# Choosing the pressure that gives ZnAg2SnS4 (I-4) a wanted density

At which pressure does the density of ZnAg2SnS4 (I-4) come to 5.423 g/cm³, within 0.030 g/cm³? This is answered with calculations in UPET, using PET-OMAD-S. The available settings are limited to 0, 2, 4 and 8 GPa.

The first run is at 0 GPa. It gives 4.919 g/cm³. At this point the value is too low. The relevant fact is that pressure raises the density. This points to 2 GPa as the next setting. The run gives 5.066 g/cm³.

Drawing a straight line through the last two results gives about 6.9 GPa for the target. The nearest setting available is 8 GPa. It yields 5.438 g/cm³. That meets the target of 5.423 g/cm³. No further runs are needed.

The runs described above are summarized in the next table. Their order is the order in which they were made.

```
pressure (GPa)  density (g/cm³)
0                         4.919
2                         5.066
8                         5.438
```